Among 15 crystals of three elements, a crystal with an elastic constant C12 of 58 GPa, within 1 GPa, is sought. Candidates are calculated one after the other with Stillinger-Weber in LAMMPS 22 Jul 2025.

For each candidate, the volume per atom has been determined in earlier calculations. These values are collected in the table below.

```
candidate  structure  volume per atom (Å³)
Zn5CdTe6        P3m1                 29.26
Zn3HgTe4      P6_3mc                 29.62
Hg8Se3S5        P3m1                 26.19
HgCdSe2          R3m                 27.91
HgCdSe2         P3m1                 27.91
Hg4TeS3        P-4m2                 26.99
Cd4HgTe5         I-4                 33.92
Zn4HgTe5         R3m                 29.38
CdHg4Te5       I-4m2                 33.76
Zn8TeSe7         R3m                 23.59
Zn5Se2S3       I-4m2                 21.03
Zn4HgTe5         I-4                 29.36
Zn4CdS5        I-4m2                 20.72
Zn5Te3Se2        R3m                 26.13
Cd2TeS          P3m1                 29.13
```

The selection is guided by a trend seen in earlier results for crystals of three elements: where the volume per atom is larger, the elastic constant C12 is mostly lower. A first calculation was made for Hg8Se3S5, giving 49 GPa. Since the result was too low, Zn8TeSe7 was chosen next for its smaller volume per atom of 23.59 Å³. A value of 58 GPa was obtained. The target of 58 GPa is met by this crystal, so the search is ended here.